# Pressure as a control on the lattice parameter a of Co3Ni5B4 (Amm2)

This search looks for the pressure that brings the lattice parameter a of Co3Ni5B4 (Amm2) to 4.255 Å within 0.003 Å. All runs use MACE-MPA-0 in MACE. Only the settings 0, 2, 4, 6 and 8 GPa were available for the runs.

The search begins at 0 GPa, with a result of 4.300 Å.

With the value too high, the choice of the next setting follows from the fact that pressure usually shortens the lattice parameters. It is 2 GPa, with a result of 4.285 Å.

Linear estimation from the last two runs gives about 6.0 GPa. At 6 GPa, the closest setting available, the result is 4.253 Å.

With this value inside the tolerance, the search stops after three runs.